## Which biaxial strain in the (0001) plane gives LiCd5O3F5 (R3m) the in-plane stress I wanted

I searched for the biaxial strain in the (0001) plane at which the in-plane stress of LiCd5O3F5 (R3m) comes to 1.1 GPa, with a tolerance of 0.1 GPa, running SevenNet-l3i5+D3(BJ) in SevenNet. The only settings I can do runs at are -1, -0.5, +0.5 and +1 %.

First I tried -0.5 %. That gives -0.5 GPa. The result so far is too low, and more stretching needs more tensile stress. That points to +0.5 %, and the run there gave 0.5 GPa. From a linear estimate on the last two runs, the target should be at about +1.10 %. I went with +1 %, the nearest option, and it gives 1.1 GPa. Since this is within the tolerance, I ended the search here.